The question was which of 10 crystals of space group P-4m2 has a minimum direct gap of 1.794 eV, within 0.070 eV. The minimum direct gap had to be calculated with PBE+D3(BJ) in GPAW for one candidate at a time.

From earlier calculations, the formation energy of every candidate is already known. The values are as follows.

| candidate | formation energy (eV/atom) |
|---|---|
| CdHgCl4 | −0.9201 |
| Al3InAs2P2 | −0.4123 |
| CdHgI4 | −0.7274 |
| CuAuBr2 | −0.1092 |
| MgHgI4 | −0.9466 |
| MgHgBr4 | −1.1471 |
| CdHgBr4 | −0.8416 |
| Ga2SbP | −0.1886 |
| Al3InSb2As2 | −0.1749 |
| MgHgCl4 | −1.2973 |

Earlier results for crystals of space group P-4m2 show that those with a higher formation energy mostly have a smaller minimum direct gap. I used this to guide the choice of candidates.

1. I began with Al3InAs2P2, whose minimum direct gap came out as 1.304 eV.
2. That is too low, so I took a crystal with a lower formation energy next: CdHgI4, with a formation energy of −0.7274 eV/atom. It gave 1.506 eV.
3. Joining the last two results by a straight line suggests a formation energy of about −1.1767 eV/atom. I took MgHgBr4 (−1.1471 eV/atom), the nearest of those left, and obtained 2.059 eV.
4. The last two results, taken on a straight line, point to a formation energy of about −0.9460 eV/atom. With −0.9466 eV/atom, MgHgI4 comes nearest of the remaining candidates, and its result was 1.805 eV.

This is the crystal I was looking for, so the search ends here.